Of 12 sheets that contain selenium, one with an interlayer binding energy of 0.22 J/m², within 0.01 J/m², is sought. Each candidate is calculated in turn with rev-vdW-DF2 in Quantum ESPRESSO.

For each candidate, the layer spacing is already available from earlier calculations:

```
candidate                           form  layer spacing (Å)
MoSe2               parallel, Se over Se               7.17
GeSe                parallel, Ge over Ge               4.62
MoSeS       turned 180°, S over a hollow               6.42
HfSeS               parallel, Se over Hf               6.19
HgGeSe2          turned 180°, Se over Hg               7.86
PbSe       turned 180°, Pb over a hollow               4.41
GaSe       turned 180°, Se over a hollow               8.01
MoTeSe           turned 180°, Te over Mo               6.81
WSe2              turned 180°, Se over W               6.58
In2SeS            turned 180°, S over Se               9.05
SnSeS                parallel, Se over S               6.82
GaInSe2          turned 180°, Se over Se               8.95
```

Among sheets that contain selenium, a larger layer spacing has mostly gone with a lower interlayer binding energy in earlier results. The choice of candidate follows this trend.

The first candidate is HfSeS. Its interlayer binding energy: 0.26 J/m². Above the target, so the choice moves to a larger layer spacing. MoSe2 (7.17 Å) gives 0.22 J/m². The target is 0.22 J/m², and this crystal meets it. Total: two runs.